The target is a density of 6.722 g/cm³ for Bi2S3 (R-3m), to within 0.004 g/cm³. Runs with PBE+D3(BJ) in GPAW at different values of the strain along [11-20] under uniaxial stress are used to locate it. We were able to run the calculations at -2, -1, 0, +1 and +2 %, and at no other settings.

We begin at +2 %, which yields 6.678 g/cm³. Because stretching a crystal usually lowers its density, a result that is too low tells us which side of the range to try next. We therefore choose 0 % and obtain 6.719 g/cm³. The search is therefore complete after two runs.